### Finding the pressure that gives TiCu (P4/nmm) the wanted lattice parameter a

The goal is to find the pressure at which the lattice parameter a for TiCu (P4/nmm) comes to 3.013 Å, within 0.006 Å. I ran PBEsol calculations in VASP at several settings. The calculations can only be done at 0, 5, 10, 15 and 20 GPa. Any answer has to come from that set.

First run: 0 GPa, giving 3.077 Å. As the value is too high and pressure usually shortens the lattice parameters, the search shifts to 10 GPa. That run gave 3.012 Å.

Good enough, as it's inside the tolerance, and the search ends there. Interpolated between the runs, the setting for exactly 3.013 Å is about 9.85 GPa.